The question was which biaxial strain in the (010) plane brings the minimum direct gap of LaAuO2 (Pnnm) to 3.486 eV, give or take 0.005 eV. I answered it with MN12-SX runs in VASP. The structures were relaxed first, with HSE06. These calculations used them as they were. Keep in mind that the settings are limited to 0, +0.5, +1 and +1.5 %.

I began with a run at 0 %. It came out at 3.453 eV.

Since the first setting sits at the edge of the range and fell short, only one direction is open. I ran +0.5 % next. The result is 3.487 eV.

This lies within the tolerance of the target. The search took two runs.